We look for the strain along [100] under uniaxial stress at which ZrTi2MoSi4 (Pm) has a mean nearest-neighbour distance of 2.510 Å, within 0.001 Å, and run MACE-MPA-0 calculations in MACE to find it. A run is possible at 0, +1.2, +2.4 and +3.6 %, and at no setting in between or beyond.

A first run at 0 % returns 2.487 Å. The current value is too low, and stretching a crystal usually moves its atoms apart. The search therefore continues with +1.2 %, where it finds 2.495 Å.

The last two runs, joined by a straight line, point to about +3.4 %. The closest available setting, +3.6 %, gives 2.510 Å. That matches the target of 2.510 Å within the tolerance, and the search ends after three runs.

The table below lists every run described above, in the order we made them.

```
strain (%)  mean nearest-neighbour distance (Å)
0                                         2.487
1.2                                       2.495
3.6                                       2.510
```